Searching crystals that contain selenium for a given density

The task is to find, among 13 crystals that contain selenium, one with a density of 4.780 g/cm³ ± 0.100 g/cm³. The candidates are calculated one after another with PBEsol+D3 in GPAW.

The mean atomic mass of each candidate is already known and listed below.

```
candidate          mean atomic mass (u)
InSe (rock salt)                   96.9
Ga3InSe4 (P3m1)                    80.0
Al2TeSe (P3m1)                     65.1
ZnAlGaSe4 (I-4)                    68.3
BiSbTeSe2 (R3m)                   123.3
BiSbTe2Se (R3m)                   133.0
Ga2SeS (P-6m2)                     62.6
MgZn2Se3 (P3m1)                    65.3
ZnCdSe2 (P3m1)                     83.9
GaInSe2 (P-3m1)                    85.6
SiSe2 (CdI2 type)                  62.0
BeSe (rock salt)                   44.0
GeSeS (P3m1)                       61.2
```

Among crystals that contain selenium, earlier results show a common trend: the higher the mean atomic mass, the higher the density, in most cases. This trend directs the search. First, BiSbTe2Se is calculated, with a density of 7.463 g/cm³. The last value is too high. Choosing a lower mean atomic mass leads to ZnAlGaSe4, with a mean atomic mass of 68.3 u, which gives 4.963 g/cm³. Linear estimate from the last two results: the target should lie at a mean atomic mass near 63.6 u. The closest remaining candidate is Ga2SeS, with 62.6 u. Its result is 4.650 g/cm³. Joining the last two results by a straight line gives a mean atomic mass of about 65.0 u for the target. Among those left, Al2TeSe is closest, at 65.1 u, and it gives 4.025 g/cm³. With Al2TeSe, the value went in the wrong direction. The mean atomic mass evidently does not decide the result on its own, and the search goes on. A candidate with a higher mean atomic mass should bring the value up. The next one is MgZn2Se3, whose mean atomic mass is 65.3 u, and it gives 4.741 g/cm³. With a result this close to 4.780 g/cm³, this crystal is the one looked for, and the search is complete.